For HgSe (zinc blende) we seek the thickness of a film with (110) faces that brings its electron affinity to 4.76 eV, allowing a tolerance of 0.04 eV. The calculations are run with PBE in Quantum ESPRESSO. It should be borne in mind that the computations are limited to 4.4, 6.6, 8.9 and 11.1 Å.

We begin at 4.4 Å and obtain 4.29 eV.

With the first run made at a limit of the range and its value too low, settings on only one side are left for consideration. 6.6 Å is selected next. The result is 4.69 eV.

We moved in the right direction but fell short, and the next run is therefore at 8.9 Å. It yields 4.78 eV.

We are within the tolerance, so the search is complete.